At which strain along [100] under uniaxial stress does ZnAl6Pd (Pmmm) have a volume per atom of 15.200 Å³, within 0.008 Å³? This is determined with PET-MAD-S 1.6 calculations in UPET. The answer must come from runs at -3, -2, -1 and 0 %, since these are the only settings that can be computed.

The first run, at -2 %, gives 15.090 Å³.

The value is too low. Since stretching a crystal usually gives it more volume, the next run uses 0 %, which gives 15.200 Å³.

With this result inside the tolerance, the search ends. It took two runs.